### Screening crystals of three elements for a wanted minimum direct gap

Out of 9 crystals of three elements, we want the one with a minimum direct gap of 3.9 eV within 0.1 eV. The minimum direct gap comes from PBE0@PBE calculations in GPAW, done candidate by candidate. Keep in mind that the geometries were taken from an r2SCAN relaxation done beforehand.

We have the mean atomic mass for all candidates in hand. Here it is.

```
candidate        mean atomic mass (u)
TaNbO5 (Pmc2_1)                    51
GeSnN2 (Ima2)                      55
GaBAs2 (R3m)                       58
MgAl2C2 (P-3m1)                    20
Y2CdS4 (spinel)                    60
GaPO4 (Pnma)                       27
BPS4 (I-4)                         28
ZrGeO4 (R-3m)                      38
InAlN2 (P3m1)                      42
```

To pick candidates we lean on earlier results for crystals of three elements: those with a higher mean atomic mass mostly have a smaller minimum direct gap.

1. We start with InAlN2, which gives 2.3 eV.
2. That is too low, so next we take a crystal with a lower mean atomic mass: GaPO4, whose mean atomic mass is 27 u. It gives 6.6 eV.
3. Fitting a straight line to the last two results gives an estimated mean atomic mass of 36 u. ZrGeO4, at 38 u, is the best match left. It yields 4.2 eV.

This search ended without a match. Going by the results so far and the rule that guided the search, the crystal we want should have a mean atomic mass between 38 u and 42 u, but none of the candidates we have not yet tried falls in that range. The closest we came was ZrGeO4, at 4.2 eV.